The task is to find which of 13 crystals that contain carbon has a longitudinal speed of sound of 5.48 km/s, within 0.10 km/s. The longitudinal speed of sound is calculated for one candidate at a time, with SevenNet-l3i5 in SevenNet. For all candidates, the mean atomic mass is known in advance. The values follow.

```
candidate          mean atomic mass (u)
TiNbC (P3m1)                      50.93
Hf3TiC4 (R-3m)                    78.92
Hf4Al2CN (P-3m1)                  99.24
SiC (zinc blende)                 20.05
TiTa2Nb5C4 (P3m1)                 76.86
Mo2AlC (P-6m2)                    57.72
TaC (rock salt)                   96.48
Ta3Mo3C2N (P3)                    96.53
HfW2C3 (P-3m1)                    97.03
TaNb2CN2 (P-6m2)                  67.80
TaSiC2 (P3m1)                     58.26
InFe3C (Pm-3m)                    58.87
Ti2TaVC4 (C2/m)                   46.96
```

Earlier results for crystals that contain carbon show a trend. Those with a higher mean atomic mass mostly have a lower longitudinal speed of sound. This guides the choice. The rule applies only to crystals that contain carbon. TiTa2Nb5C4 is calculated first. Its longitudinal speed of sound is 5.83 km/s. The result is too high. Next comes Hf3TiC4, with a higher mean atomic mass of 78.92 u. Its value is 6.60 km/s. For Hf3TiC4, the value went the wrong way. The rule of thumb failed here. The mean atomic mass alone does not decide. The search continues. Since the value is above the target, HfW2C3 follows, its mean atomic mass of 97.03 u being higher. It returns 5.50 km/s. This is the crystal sought. The search is complete.